The question is which of 11 crystals of four elements has a minimum direct gap of 3.35 eV, within 0.10 eV. I calculate the minimum direct gap for one candidate at a time with r2SCAN in VASP.

Earlier calculations give the following formation energy for the candidates.

| candidate | structure | formation energy (eV/atom) |
|---|---|---|
| ScGaBN3 | P-3m1 | -0.367 |
| Ba2SrSeO6 | Fm-3m | -2.363 |
| KInTeS | Pmm2 | -0.873 |
| AlCuNF | P3m1 | -1.509 |
| La2ScInO6 | Fm-3m | -3.123 |
| MgCu2GeTe4 | I-4 | -0.332 |
| LiPTeO6 | Imma | -1.631 |
| SrAl2SnO6 | R32 | -2.725 |
| CsCdN3O6 | R3 | -0.725 |
| MgZrInIr | F-43m | -0.596 |
| MgCu2GeSe4 | I-42m | -0.587 |

Guide for the search: among crystals of four elements, earlier results show that a higher formation energy mostly comes with a smaller minimum direct gap.

I begin with ScGaBN3 and obtain a minimum direct gap of 0.95 eV.

Since the result falls short of the target, I choose Ba2SrSeO6, with a lower formation energy of -2.363 eV/atom. It yields 3.32 eV.

With this crystal the target is met, and I end the search after two runs.